## Finding the pressure that gives SnAs (rock salt) a chosen volume per atom

In this example, the question is at which pressure the volume per atom of SnAs (rock salt) reaches 23.371 Å³, within 0.070 Å³. To answer it, we run calculations with PET-MAD-S 1.6 in UPET. Keep in mind that runs can only be done at the following settings: 0, 1.5, 3 and 4.5 GPa.

Starting at 0 GPa, the result is 23.903 Å³. So far the value is too high. Since pressure lowers the volume per atom, the next setting should lie on the side this points to, so we try 3 GPa. It gives 22.946 Å³. Using a straight line through the two latest results, the estimate is about 1.7 GPa. The closest setting we can use is 1.5 GPa, and it yields 23.404 Å³. With 23.404 Å³ at 1.5 GPa, we have reached the target. The search took three runs.

To keep track of what we did, the next table gathers each run in the order it was made.

| pressure (GPa) | volume per atom (Å³) |
|---|---|
| 0 | 23.903 |
| 3 | 22.946 |
| 1.5 | 23.404 |